The band gap of 8 crystals of space group Cc that contain selenium is calculated one candidate at a time, with HSE06 in VASP, until one reaches 2.6 eV within 0.1 eV.

Earlier calculations provide the formation energy listed below for each candidate.

| candidate | formation energy (eV/atom) |
|---|---|
| Al2TeSeS | −0.940 |
| AlGaTeSeS | −0.789 |
| InCdAgSe3 | −0.611 |
| Ga2Te2Se | −0.515 |
| Mg2CdSe3 | −1.195 |
| Ga2TeSeS | −0.653 |
| Ga2Se3 | −0.703 |
| MgZn3Se4 | −0.996 |

Earlier results for crystals of space group Cc that contain selenium show that a higher formation energy mostly goes with a smaller band gap. This guides the choice of candidates. InCdAgSe3 is calculated first and gives 0.9 eV. The value lies below the target, so Mg2CdSe3 is chosen for its lower formation energy, −1.195 eV/atom. It yields 2.9 eV. This is too high, so the next candidate has a higher formation energy: MgZn3Se4, with −0.996 eV/atom. It gives 2.6 eV. This meets the target within the tolerance, so the search ends here with this crystal.